Which biaxial strain in the (0001) plane gives Cs2ClF (R-3m) a volume per atom of 35.6 Å³, within 0.1 Å³? Runs with PBE+D3 in CP2K settle it. The available settings are -1.2, 0, +1.2 and +2.4 %, and no others can be run.

First run: 0 %, result 36.0 Å³. The value so far is too high. Since stretching a crystal usually gives it more volume, the next setting is -1.2 %. It gives 35.6 Å³. This meets the target of 35.6 Å³ within the tolerance, and the search ends after two runs.